To determine which of 11 crystals of space group C2 has a minimum direct gap of 3.781 eV (tolerance 0.200 eV), successive r2SCAN calculations were performed in the unnamed code, one candidate at a time.

The mean atomic mass of every candidate is known in advance and is given in the following table.

| candidate | mean atomic mass (u) |
|---|---|
| TiSiO4 | 23 |
| SiGe3O8 | 31 |
| Sc4AlInN6 | 34 |
| Si4Se7S | 58 |
| Si5Ge6Sn | 58 |
| Sn3CO8 | 41 |
| SiO2 | 20 |
| InPSe2S2 | 61 |
| Ge2Se3S | 69 |
| LuYTa2O8 | 63 |
| SiC3O8 | 16 |

For crystals of space group C2, previous calculations indicate that those with a higher mean atomic mass mostly have a smaller minimum direct gap, and the next candidate was chosen on this basis.

We began with Si5Ge6Sn, for which the minimum direct gap was calculated to be 0.784 eV. With the result below the target, the search moved to SiGe3O8, whose mean atomic mass is lower at 31 u, and obtained 4.584 eV. Fitting a straight line to the last two results suggests a mean atomic mass of roughly 37 u. Sc4AlInN6, at 34 u, is the closest of the candidates left and gave 2.092 eV. On the basis of the results obtained so far and the rule that guided the search, the sought crystal should have a mean atomic mass between 31 u and 34 u. None of the untried candidates falls within this range. The closest value found was that of SiGe3O8, at 4.584 eV.